**Searching crystals that contain antimony for a target band gap**

The question is which of 11 crystals that contain antimony has a band gap of 1.53 eV within 0.04 eV. To answer it, we calculate the band gap with HSE06@PBE in GPAW, taking the candidates one by one. The starting point for these calculations was a set of structures already relaxed with PBEsol.

As a guide, the following table gives the known mean atomic mass of each candidate.

| candidate | structure | mean atomic mass (u) |
|---|---|---|
| Al3GaSb4 | Pm | 79.7 |
| Al3InSb4 | P-4m2 | 85.4 |
| Ca2Mg3CdSb4 | Cm | 75.3 |
| Sr2SbCl | P3m1 | 83.1 |
| Ca4SbPO | Cmcm | 47.0 |
| Ca4Sb2Se | P-6m2 | 69.0 |
| K2TaSbO6 | P4/mmm | 47.7 |
| B8Sb4As3P | I-4m2 | 51.8 |
| LuSbO3 | R-3 | 68.9 |
| Ca4SbAsO | I4mm | 53.3 |
| Rb2KAu3Sb2 | R-3m | 130.6 |

Earlier results for crystals that contain antimony show that those with a higher mean atomic mass mostly have a smaller band gap, and this guides our choice among the candidates.

For the first candidate, LuSbO3, the band gap comes to 4.11 eV. Since the result is too high, Rb2KAu3Sb2 comes next. Its mean atomic mass of 130.6 u is higher. The calculation gives 1.53 eV. The calculation for Rb2KAu3Sb2 gives 1.53 eV, which meets the target, so the search ends after two runs.